Problem: find a crystal among 10 crystals of four elements with an elastic constant C12 of 55.66 GPa, within 1.00 GPa. Method: calculate the elastic constant C12 with PBEsol in ABINIT, candidate by candidate. We begin from earlier calculations, which give the following formation energy for the candidates.

```
candidate           formation energy (eV/atom)
Ba2ZrPbO6 (P4/mmm)                     −2.5424
AlBAsN (R3m)                           −0.6200
Zn2CdTeS2 (P3m1)                       −0.5645
SnPb2SeS2 (P-3m1)                      −0.5130
Zn3CdSeS3 (P3m1)                       −0.7155
InBSbP (R3m)                            0.1239
LiMgAgSn (F-43m)                       −0.2981
Zn3HgSeS3 (P3m1)                       −0.5988
Li2MoGeO6 (R-3)                        −1.9733
ZrTaCN (P4/mmm)                        −1.2562
```

In crystals of four elements, as earlier results show, the elastic constant C12 is mostly lower where the formation energy is higher. This points to which candidate to take.

1. First, Li2MoGeO6 is calculated. The result is 61.35 GPa.
2. This is too high, so the next candidate should have a higher formation energy: ZrTaCN, with −1.2562 eV/atom. It gives 245.93 GPa.
3. The rule of thumb fails for ZrTaCN, whose result moved away from the target. So the formation energy is not the whole story. We continue the search. Since the value is too high, we choose LiMgAgSn, whose formation energy is higher, at −0.2981 eV/atom. Its result is 55.40 GPa.

Since this result lies within the tolerance, this crystal is the one sought.